The task is to find, among 12 crystals that contain gallium, a crystal with an effective hole mass of 0.30 mₑ, give or take 0.02 mₑ. Calculations with WC, carried out in GPAW 26.7.0, are made for one candidate after another. Before these calculations, the crystal structures had been relaxed with a different method, namely PBEsol.

Each candidate's band gap is available from earlier calculations, and the table that follows sets these values side by side.

| candidate | structure | band gap (eV) |
|---|---|---|
| GaInTe5 | I-4 | 0.784 |
| ScGaO3 | P6_3/mmc | 2.067 |
| ScGaN2 | P3m1 | 2.177 |
| AlGaO3 | R3m | 2.928 |
| AlGa3P4 | P-43m | 1.546 |
| AlGaB2N4 | Cm | 3.964 |
| Al2GaAs3 | P3m1 | 1.058 |
| AlGa2B3N6 | Cm | 2.927 |
| Ga5AsP4 | I-4 | 1.427 |
| AlGaBP3 | P3m1 | 0.843 |
| AlGa3P4 | P3m1 | 1.414 |
| Al3GaB2As6 | P31m | 0.540 |

For crystals that contain gallium, earlier results suggest that the band gap and the effective hole mass tend to rise together: a larger band gap mostly comes with a larger effective hole mass. This guides the choice of candidates.

For the first candidate, AlGaB2N4, the effective hole mass is found to be 0.67 mₑ.

Since the value lies above the target, we turn to a crystal with a smaller band gap, namely AlGaO3 with 2.928 eV, and obtain 0.77 mₑ.

Contrary to the rule of thumb, AlGaO3 takes us further from the target. The band gap evidently does not decide everything, and we carry on. Being above the target, the result points toward a smaller band gap, so we calculate ScGaN2 (2.177 eV) and find 2.53 mₑ.

With ScGaN2, the value moved away from the target rather than toward it. This shows that the band gap is not the only factor, and the search goes on. Because the last value is too high, the next candidate should have a smaller band gap. Al3GaB2As6, at 0.540 eV, is chosen and yields 0.23 mₑ.

If the last two results are joined by a straight line, the target falls at a band gap of about 0.590 eV. The nearest candidate still available is GaInTe5, at 0.784 eV, with a result of 0.30 mₑ.

This is within the tolerance around the target of 0.30 mₑ, so the crystal sought has been found.